Adjusting strain along [0001] under uniaxial stress to reach a target uniaxial stress in Sc2AlN3 (P-3m1)

A series of PBEsol calculations in SIESTA 5.4.2 was undertaken to establish the strain along [0001] under uniaxial stress at which the uniaxial stress of Sc2AlN3 (P-3m1) lies within 0.7 GPa of -5.7 GPa. Runs are possible at -1.6, -0.8, +0.8 and +1.6 % and at no other settings.

The initial run was made at +1.6 % and produced 7.2 GPa.

The value obtained so far is too high. Since more stretching needs more tensile stress, the next run was made at -0.8 %, which gives -3.6 GPa.

A straight line through the last two runs reaches the target at about -1.27 %. The nearest available setting is -1.6 %, which gave -7.1 GPa.

Although the target of -5.7 GPa lies between the results of the neighbouring settings -1.6 % and -0.8 %, neither result is within the tolerance, and the search concludes here. The closest is -1.6 %, with -7.1 GPa. A linear estimate between the two results puts the target near -1.28 %.

The following table records each of these runs in the sequence in which it was performed.

| strain (%) | uniaxial stress (GPa) |
|---|---|
| 1.6 | 7.2 |
| -0.8 | -3.6 |
| -1.6 | -7.1 |